# Bi2SeO2 (I4/mmm): finding the right share of Bi replaced by Sc for a target mean nearest-neighbour distance

Task: tune the share of Bi replaced by Sc until Bi2SeO2 (I4/mmm) has a mean nearest-neighbour distance of 2.460 Å, within 0.030 Å. All runs are MACE-MPA-0 in MACE. The available settings are limited to 0, 25, 50, 75 and 100 %, and the answer must be sought among these.

First run at 100 %: 2.289 Å.

First run was at the edge of the available settings, and the value fell short. That leaves only settings on one side to try. Running 75 % next: 2.313 Å.

Right direction, not far enough yet. Next is 50 %: 2.351 Å.

That moved toward the target but fell short, so a run further on at 0 % gives 2.535 Å.

A straight line through the last two runs hits the target at about 20 %. The nearest available setting is 25 %, which gives 2.392 Å.

Between 0 % and 25 %, which sit next to each other among the available settings, the result passes through 2.460 Å, but neither run lands within the tolerance. We keep 25 % as the closest, at 2.392 Å. Drawing a straight line between the two gives about 13 % for the target.